The task is to find the biaxial strain in the (001) plane that brings the mean nearest-neighbour distance of Ca3Hf3Cd2C2 (P-4m2) to 2.531 Å, within 0.003 Å. Calculations with r2SCAN in VASP answer it. We restrict the search to -3, -1.5, 0, +1.5 and +3 %, since the setup allows runs at these settings only.

At 0 %, the first calculation yields 2.511 Å. The result so far is too low. Since stretching a crystal usually moves its atoms apart, the search moves to +3 %, which gives 2.537 Å. With the target bracketed by 0 % and +3 %, we choose +1.5 % next and obtain 2.523 Å. The results for the neighbouring settings +1.5 % and +3 % straddle 2.531 Å, and neither is close enough. The search settles on +3 %, the closer of the two, with 2.537 Å. A linear fit between them reaches the target at about +2.4 %.